Among 11 crystals that contain barium, we looked for a formation energy of -3.094 eV/atom to within 0.100 eV/atom, calculating one candidate at a time with PBE in VASP 6.6.1.

Earlier calculations had given the mean nearest-neighbour distance for every candidate, as shown in the following table.

| candidate | mean nearest-neighbour distance (Å) |
|---|---|
| BaLiGaF6 (P-31m) | 2.05 |
| Ba3PbF8 (Pm-3m) | 2.65 |
| Ba2NCl (R-3m) | 2.96 |
| BaCdF4 (P4/mmm) | 2.48 |
| Ba2NiWO6 (Fm-3m) | 2.15 |
| BaVBi2 (I4/mmm) | 3.13 |
| BaSrAl7Ge (P4mm) | 2.82 |
| Ba3SiGe2Sn3 (R32) | 3.03 |
| BaFe2As2 (I4/mmm) | 2.56 |
| Ba3BiP (P6_3/mmc) | 3.25 |
| Ba2SrHf4SnO12 (I4/mmm) | 2.25 |

Earlier results had shown that, for crystals that contain barium, the mean nearest-neighbour distance and formation energy mostly rise together, a larger mean nearest-neighbour distance going with a higher formation energy. This informed the choice.

For Ba2NCl, the first candidate, the result was -1.313 eV/atom.

This was too high, so a crystal with a smaller mean nearest-neighbour distance came next: BaCdF4, whose mean nearest-neighbour distance is 2.48 Å. It gave -2.981 eV/atom.

The value was above the target. We moved to a smaller mean nearest-neighbour distance and took Ba2SrHf4SnO12 (2.25 Å), which gave -3.159 eV/atom.

This was the crystal we were looking for, so the search ended after three runs.